Task: set the strain along [110] under uniaxial stress so that the volume per atom of TiCdCu2Te4 (I-42m) is 29.723 Å³, within 0.008 Å³. Method: PBE. Program: VASP 6.6.1. Calculations can be done at -1, -0.5, 0, +0.5 and +1 % and at no other setting.

The search starts at 0 %. The result is 29.661 Å³. Result so far: too low. From physics, stretching a crystal usually gives it more volume. The search therefore continues with +0.5 %, which gives 29.703 Å³. The last step went the right way, but not far enough. The next run is at +1 %. It gives 29.745 Å³. The target 29.723 Å³ falls between two neighbouring settings, +0.5 % and +1 %. Neither result is within the tolerance. The search stops here. The nearest result comes from +0.5 % and is 29.703 Å³. Interpolating linearly, the target would be reached at about +0.74 %.

All runs described above are given below, in order.

```
strain (%)  volume per atom (Å³)
0                         29.661
0.5                       29.703
1                         29.745
```